Progress on adjusting biaxial strain in the (010) plane to bring the density of GeBiSbTe4 (C2/m) to a target value

For GeBiSbTe4 (C2/m), the task is to tune the biaxial strain in the (010) plane until the density is 7.05 g/cm³, within 0.01 g/cm³. Each setting is calculated with r2SCAN in VASP. The calculations can be done at -1, -0.5, 0, +0.5 and +1 % and at no other settings.

A first run at +1 % yields 6.97 g/cm³.

Our current value was too low. Physics helps here: stretching a crystal usually lowers its density. That fixes the side of the next setting, 0 %, and the run there gave 7.05 g/cm³.

That meets the target of 7.05 g/cm³ within the tolerance, which ends the search after two runs.